Screening single layers for a chosen effective hole mass

The task: find which of 9 single layers reaches an effective hole mass of 0.46 mₑ, within 0.03 mₑ, calculating one candidate at a time with HSE06+D3 in VASP 6.6.1. Earlier calculations supply the following values of minimum direct gap:

| candidate | minimum direct gap (eV) |
|---|---|
| MgPSe3 | 3.09 |
| InGeTe3 | 1.66 |
| In2TeSe | 1.93 |
| SnS2 | 2.82 |
| Al2Se5 | 2.57 |
| MgCl2 | 7.50 |
| InS | 2.71 |
| YSiTe3 | 1.85 |
| InSiTe3 | 1.54 |

The choice is guided by earlier results for single layers: where the minimum direct gap is larger, the effective hole mass is mostly larger as well.

First comes MgCl2, which gives 0.94 mₑ.

The value is too high, so MgPSe3 is tried next for its smaller minimum direct gap of 3.09 eV. It gives 0.53 mₑ.

The last two results, joined by a straight line, suggest a minimum direct gap of about 2.34 eV. Among the rest, Al2Se5 (2.57 eV) is nearest. It gives 0.47 mₑ.

That meets the target of 0.46 mₑ, and the search stops after three runs.